The aim is to find, among 10 crystals that contain indium, one with an effective electron mass of 0.20 mₑ ± 0.02 mₑ. Candidates are calculated one by one with LAK in VASP. The geometries used here come from a prior r2SCAN relaxation.

The following table gives the minimum direct gap of every candidate. The values come from earlier calculations.

| candidate | minimum direct gap (eV) |
|---|---|
| In5As4P (Imm2) | 0.713 |
| K3InCl6 (Fm-3m) | 4.649 |
| GaInN2 (Pmn2_1) | 1.008 |
| AlGa3InSb5 (R3m) | 0.449 |
| Ca2TaInO6 (I4/m) | 4.900 |
| AlGa3InP5 (R3m) | 2.029 |
| In5SbAs3P (Cm) | 0.429 |
| ScInN2 (P4/nmm) | 1.231 |
| Al3GaInP5 (R3m) | 2.170 |
| AlInCdTe4 (I-4) | 2.018 |

Among crystals that contain indium, earlier results link a larger minimum direct gap to a larger effective electron mass in most cases. We use this to choose. The first candidate is AlInCdTe4. Its effective electron mass comes out at 0.50 mₑ. This is too high. A crystal with a smaller minimum direct gap is next: In5SbAs3P, with 0.429 eV. It gives 0.04 mₑ. Drawing a straight line through the last two results gives a minimum direct gap near 0.982 eV. Next is GaInN2, with 1.008 eV. It gives 0.11 mₑ. This is too low. A crystal with a larger minimum direct gap is next: ScInN2, with 1.231 eV. It gives 0.37 mₑ. The search stopped after four runs. According to the results and the search rule, the wanted minimum direct gap lies between 1.008 eV and 1.231 eV. No untried candidate has a minimum direct gap in this range. The closest result was 0.11 mₑ, for GaInN2.